Problem: at which biaxial strain in the (001) plane does the volume per atom of AlNi (CsCl type) reach 11.889 Å³, to within 0.010 Å³? This is answered by calculations with PBEsol in Quantum ESPRESSO. The runs are restricted to -1.5, -0.75, 0, +0.75 and +1.5 %, and no other settings are available.

At 0 % the result is 11.710 Å³.
At present the value is too low. It is known that stretching a crystal usually gives it more volume, so the search moves to +1.5 %. This gives 11.883 Å³.
This falls within the tolerance, which ends the search.